Goal: a change in volume per atom of -4.91 % for Al4CuRh (P4/mmm), within 0.30 %, by choice of pressure. The runs are done with PBEsol in VASP 6.6.1. The choice of settings is limited to 3, 6, 9 and 12 GPa.

We start at 3 GPa and obtain -2.57 %. The first result, taken at an end of the range, was too high. This leaves only one direction open. Running with 9 GPa gives -6.79 %.

The last two runs define a line that meets the target near 6.3 GPa. Running at 6 GPa, the nearest setting, gives -4.81 %. This falls within the tolerance. The search is complete after three runs.